The question for Al2CuAg (R3m) is which biaxial strain in the (11-20) plane puts its in-plane stress at −3.50 GPa, allowing 0.30 GPa either way. We find out with EAM calculations in LAMMPS. The settings available for the runs were -2, -1, +1 and +2 %, and no others.

Starting with +1 %, we get 1.54 GPa.
The value so far is too high. Since more stretching needs more tensile stress, the next setting should lie on the side that corrects this, so we try −2 %, which gives −3.33 GPa.
That is close enough to the target of −3.50 GPa, and the search stops after two runs.